The question is which of 11 films with (11-20) faces that contain arsenic has a surface energy of 0.823 J/m², within 0.009 J/m². The surface energy is calculated with MACE-MPA-0+D3(BJ) in MACE, one candidate at a time.

The following table collects the mean nearest-neighbour distance of each candidate from earlier calculations.

```
candidate	crystal structure	film	mean nearest-neighbour distance (Å)
InAs(11-20)	wurtzite	6.5 Å	2.6309
BeSnAs2(11-20)	R3m	6.0 Å	2.3482
Ga2InSbAs2(11-20)	P3m1	8.6 Å	2.5201
In2SbAs(11-20)	R3m	4.5 Å	2.6675
Al2GaAsP2(11-20)	P3m1	3.9 Å	2.3282
Al2Ga3As5(11-20)	R3m	6.1 Å	2.4329
In2AsP(11-20)	R3m	8.6 Å	2.5550
AsP(11-20)	R3m	21.8 Å	2.3639
AlInAs2(11-20)	P3m1	4.1 Å	2.4700
In3AsP2(11-20)	P3m1	6.2 Å	2.5444
Al2SbAs(11-20)	P3m1	6.3 Å	2.4821
```

The choice is guided by earlier results for films with (11-20) faces that contain arsenic: in these, a larger mean nearest-neighbour distance mostly comes with a lower surface energy. The first candidate is In2SbAs(11-20), with a surface energy of 0.521 J/m². Since the result falls short of the target, the next choice is AsP(11-20), whose mean nearest-neighbour distance of 2.3639 Å is smaller. It yields 0.773 J/m². With the result below the target, the search moves to a smaller mean nearest-neighbour distance and takes Al2GaAsP2(11-20) (2.3282 Å), which gives 0.919 J/m². The last two results, taken along a straight line, suggest a mean nearest-neighbour distance of roughly 2.3517 Å. Among the candidates left, BeSnAs2(11-20) with 2.3482 Å is the closest match and gives 0.822 J/m². This crystal meets the target of 0.823 J/m², so the search ends after four runs.